Among 12 crystals of space group Pm, the one sought has a minimum direct gap of 3.396 eV, allowing 0.100 eV. Its minimum direct gap is obtained candidate by candidate with LDA in GPAW 26.7.0. The crystal structures had been relaxed with r2SCAN before these calculations.

Each candidate's mean atomic mass, known beforehand, is given in the following table.

| candidate | mean atomic mass (u) |
|---|---|
| Ga7BAs8 | 68.64 |
| HfTi2Pb3O9 | 69.32 |
| LaLuY2O6 | 58.77 |
| Ga7BN8 | 38.18 |
| Ga7BP8 | 46.67 |
| ScAl2GaN4 | 28.08 |
| Al2Ga4As3P3 | 54.21 |
| Al3InN4 | 31.47 |
| Mg3Cd3Te4S2 | 82.06 |
| Sc3InO6 | 34.57 |
| Hg2Pb6Se5S3 | 133.46 |
| Sc2AlIn3N6 | 45.45 |

In earlier results for crystals of space group Pm, crystals whose mean atomic mass is higher mostly had a smaller minimum direct gap. The search follows this rule within the family.

For Sc2AlIn3N6, the first candidate, the calculation gives 1.695 eV. Since the result falls short of the target, ScAl2GaN4 follows, its mean atomic mass being lower at 28.08 u. The result is 3.414 eV. That value meets the target of 3.396 eV, so this crystal is the one looked for.